Calculations with PBE in VASP are used to find the biaxial strain in the (110) plane at which NaCl (rock salt) has a static permittivity of 7.17, within 0.06. The set of permitted settings is limited to -1.2, 0, +1.2 and +2.4 %.

The initial run is made at 0 % and gives 6.23. This is too low, and one run does not show which way to go. A second run at +2.4 % gives 7.15. This is within the tolerance of the target, and the search ends after two runs.